This section determines the biaxial strain in the (001) plane for which ZrNb3CN3 (Pm) attains a volume per atom of 10.65 Å³, to within 0.04 Å³, using PBEsol calculations in VASP. For this question, the available settings are -2.4, -1.2, 0, +1.2 and +2.4 %. Runs at any setting in between cannot be made.

At +2.4 %, the first run gives a value of 11.25 Å³.

So far the value is too high. Since stretching a crystal usually gives it more volume, the next setting should lie on the side that corrects this, and +1.2 % was chosen. It gave 11.06 Å³.

A straight line through the last two results reaches the target at about -1.4 %. The nearest available setting is -1.2 %, which gives 10.68 Å³.

This is within the tolerance, and the search ends here after three runs.